This search covers 11 crystals that contain aluminium. The goal is a maximum zone-centre phonon frequency without LO shift of 360.19 cm⁻¹, within 9.00 cm⁻¹. Candidates are calculated one at a time with PBEsol in the unnamed code. Previous calculations provide the mean nearest-neighbour distance for all candidates. They are listed in the following table.

| candidate | structure | mean nearest-neighbour distance (Å) |
|---|---|---|
| Al2GaN3 | P6_3mc | 1.9047 |
| Ta2Al3Ir | P6_3/mmc | 2.6210 |
| ZnAl2Se4 | I-42m | 2.4171 |
| Ta2Al5Pt | P4/mmm | 2.7281 |
| TaAlPt2 | P4/mmm | 2.6830 |
| AlGaNi2 | Heusler | 2.4816 |
| AlGa2SbP2 | Imm2 | 2.4253 |
| Al5InP6 | P31m | 2.3780 |
| Al3W | I4/mmm | 2.6952 |
| TiTaAl6 | P4/mmm | 2.6995 |
| TiAlCu2 | P4/mmm | 2.5638 |

Among crystals that contain aluminium, a larger mean nearest-neighbour distance mostly goes with a lower maximum zone-centre phonon frequency without LO shift. This is known from earlier results. It guides the choice of candidates.

Ta2Al5Pt is calculated first. Its maximum zone-centre phonon frequency without LO shift is 334.71 cm⁻¹.

We are below the target. Next is Al3W, with a smaller mean nearest-neighbour distance of 2.6952 Å. Its result is 373.18 cm⁻¹.

This is too high. So we pick a crystal with a larger mean nearest-neighbour distance: TiTaAl6, with 2.6995 Å. It gives 356.45 cm⁻¹.

The tolerance is met. We have found the crystal we were looking for.